Which of 11 crystals that contain tellurium has a density of 7.82 g/cm³, within 0.10 g/cm³? To answer this, we calculate the density of one candidate after another with PBEsol in VASP 6.6.1. The table below gives the mean atomic mass of every candidate, which is known beforehand.

```
candidate,structure,mean atomic mass (u)
Zn3CdTeS3,P3m1,66.5
Sn4Te3SeS4,Cm,88.7
Cu3SbTe4,I-42m,102.8
Cd2SnTeSe2,P3m1,104.8
GaInTeS2,Imm2,75.3
Te3SeO12,P4/m,40.9
Au2HgSiTe4,I-42m,141.6
TaReTe2S2,Imm2,114.4
BeCdTeSe,R3m,82.0
Zn4HgTe2Se3,R3m,95.4
AuBiTe2,P3m1,165.3
```

Since earlier results for crystals that contain tellurium show that a higher mean atomic mass mostly accompanies a higher density, we let the mean atomic mass guide the choice.

The search starts at Sn4Te3SeS4, whose calculated density is 5.50 g/cm³.

The value lies below the target, which points to a crystal with a higher mean atomic mass. For Au2HgSiTe4, with 141.6 u, the result is 7.77 g/cm³.

The result matches the target of 7.82 g/cm³ within the tolerance, so this is the crystal we were looking for.